### Screening crystals of space group R3m for a given transverse speed of sound

Among 9 crystals of space group R3m, one is sought whose transverse speed of sound equals 3.50 km/s to within 0.05 km/s. Calculations with r2SCAN in the unnamed plane-wave code are made for a single candidate at a time. Earlier calculations give the following values of mean nearest-neighbour distance for the candidates.

```
candidate,mean nearest-neighbour distance (Å)
In3BAs2P2,2.368
TaSiC2,1.960
Sn4Se3S5,2.614
InBSbP,2.199
ZnS,2.333
TaVWC2,2.115
MgGaInS4,2.437
ZnTe,2.646
ZnSe,2.453
```

Among crystals of space group R3m, a larger mean nearest-neighbour distance has mostly gone with a lower transverse speed of sound in earlier results. This trend is used to choose which candidate to try. The search starts with In3BAs2P2, which gives 2.49 km/s. This is too low, so a crystal with a smaller mean nearest-neighbour distance comes next: TaSiC2, whose mean nearest-neighbour distance is 1.960 Å. It gives 3.65 km/s. With the value above the target, a candidate with a larger mean nearest-neighbour distance is needed, and InBSbP (2.199 Å) gives 3.05 km/s. The result lies below the target. The next choice, TaVWC2, has a smaller mean nearest-neighbour distance of 2.115 Å and gives 3.49 km/s. With this the search is complete after four runs: this is the crystal required.